# Finding the pressure that gives WMoO6 (P4/mmm) a chosen volume per atom

The task is to find the pressure at which WMoO6 (P4/mmm) has a volume per atom of 12.89 Å³. A result within 0.04 Å³ counts. We use AM05+U in VASP. The available settings are 0, 4, 8 and 16 GPa. No values in between can be computed here.

First try: 0 GPa. This gives 13.69 Å³. We are too high at the moment. Recall that pressure lowers the volume per atom. This points us to 8 GPa, which gives 13.25 Å³.

A linear estimate gives about 14.5 GPa. We pick 16 GPa, the closest available setting. The run gives 12.88 Å³. That is within the tolerance, so the search ends.